At what thickness of a hydrogen-capped film with (11-20) faces does SiGe3 (R3m) reach a band gap of 1.1 eV, to within 0.1 eV? To find out, we run PBEsol calculations in GPAW at several settings. The set of settings that can be run is fixed to 4, 6, 7.9 and 9.9 Å.

To begin, we calculate at 6 Å. The result is 1.4 eV.

That is too high, and one run does not tell us which way to go, so we try 7.9 Å next. It gives 1.1 eV.

That is close enough to 1.1 eV, and the search ends after two runs.